I looked for the strain along [001] under uniaxial stress that brings the transverse strain of KLaSn2O6 (P4/mmm) to 0.3 %, within 0.1 %, using CHGNet 0.3.0+D3(BJ) in the chgnet package and trying one setting after another. The settings open to us are -2, -1, +1 and +2 %, and no other values can be run.

I started at +2 % and got -0.5 %.
The value so far was too low, and since a crystal that is stretched in one direction usually shrinks across it, the next setting had to lie on the side that corrects this. I chose -1 %, which gave 0.3 %.
Since this lies within the tolerance, the search was complete after two runs.